Among 13 crystals that contain sodium, one with a minimum direct gap within 0.2 eV of 3.0 eV is sought. Calculations with AM05 in Quantum ESPRESSO are run for one candidate at a time. All structures were first relaxed with r2SCAN, and these relaxed structures were used here.

Known values of mean atomic mass for all candidates are listed here.

| candidate | structure | mean atomic mass (u) |
|---|---|---|
| Na3TlF6 | Fm-3m | 38.7 |
| NaIO3 | R3m | 39.6 |
| NaNbO3 | Amm2 | 32.8 |
| Na3InF6 | Fm-3m | 29.8 |
| Na3YF6 | Fm-3m | 27.2 |
| Na3GaF6 | Fm-3m | 25.3 |
| NaHfTiBiO6 | F-43m | 55.4 |
| NaCNO | R3m | 16.3 |
| NaLaHfTiO6 | F-43m | 48.4 |
| NaAuRe2O8 | I-4 | 60.0 |
| NaYCo4O8 | F-43m | 34.0 |
| NaScHfTiO6 | F-43m | 39.0 |
| Na3BN2 | P2_1/c | 18.0 |

Earlier results for crystals that contain sodium show that those with a higher mean atomic mass mostly have a smaller minimum direct gap. This guides the choice of candidates.

1. The search begins with Na3InF6, which gives 5.0 eV.
2. Too high. The search turns to NaLaHfTiO6, whose mean atomic mass of 48.4 u is higher, and finds 2.4 eV.
3. Following a straight line through the previous two results, a mean atomic mass of about 44.1 u should hit the target. The candidate nearest to that is NaIO3 (39.6 u), giving 2.3 eV.
4. Contrary to the rule of thumb, NaIO3 took the value further from the target. Clearly mean atomic mass does not decide everything, and the search continues. Since the value is below the target, a candidate with a lower mean atomic mass is chosen: NaYCo4O8, at 34.0 u. Its result is 1.0 eV.
5. The result for NaYCo4O8 moved away from the target, against the rule of thumb, so mean atomic mass is not all that counts. The search goes on. Since the value is below the target, a candidate with a lower mean atomic mass is chosen: NaNbO3, at 32.8 u. Its result is 3.0 eV.

The search ends here, since this crystal meets the target of 3.0 eV.